## Search of crystals that contain oxygen for a crystal of given maximum zone-centre phonon frequency without LO shift

I search 9 crystals that contain oxygen for a maximum zone-centre phonon frequency without LO shift of 1947.7 cm⁻¹ ± 50.0 cm⁻¹, calculating one candidate after another with PET-OMAD-S in UPET 0.3.1. For each candidate, the mean nearest-neighbour distance is already known from earlier calculations:

```json
[
  {"candidate": "LiTaO3", "structure": "R3c", "mean nearest-neighbour distance (Å)": 1.944},
  {"candidate": "MgZnSi2O6", "structure": "R3", "mean nearest-neighbour distance (Å)": 1.818},
  {"candidate": "InHO2", "structure": "Pmn2_1", "mean nearest-neighbour distance (Å)": 1.432},
  {"candidate": "MgSnO3", "structure": "R-3", "mean nearest-neighbour distance (Å)": 2.044},
  {"candidate": "AgW2O6", "structure": "Fm-3m", "mean nearest-neighbour distance (Å)": 2.014},
  {"candidate": "K2O", "structure": "antifluorite", "mean nearest-neighbour distance (Å)": 2.742},
  {"candidate": "NaCNO", "structure": "R3m", "mean nearest-neighbour distance (Å)": 1.512},
  {"candidate": "ZrO2", "structure": "P4_2/nmc", "mean nearest-neighbour distance (Å)": 2.070},
  {"candidate": "Li2W3O9", "structure": "P-3m1", "mean nearest-neighbour distance (Å)": 1.954}
]
```

Guide for the choice: in earlier results for crystals that contain oxygen, crystals with a larger mean nearest-neighbour distance have mostly had a lower maximum zone-centre phonon frequency without LO shift.

The search begins with MgZnSi2O6, with a maximum zone-centre phonon frequency without LO shift of 769.6 cm⁻¹. The result is below the target. Next is InHO2, whose mean nearest-neighbour distance is smaller at 1.432 Å. It gives 1927.0 cm⁻¹. This crystal meets the target, which ends the search after two runs.